For ZnSnO2 (Pm), the pressure is adjusted until the lattice parameter a comes to 4.77 Å, within 0.01 Å. The lattice parameter a is calculated with r2SCAN+D3(BJ) in VASP 6.6.1. Runs are available only at 0, 4, 8, 12 and 16 GPa.

At 8 GPa, the first run gives 4.60 Å.

The last result was too low. The next setting was chosen on the side indicated by a known effect. That effect is that pressure usually shortens the lattice parameters. With 0 GPa, the value is 4.77 Å.

The search finished after two runs. The last result is within the tolerance.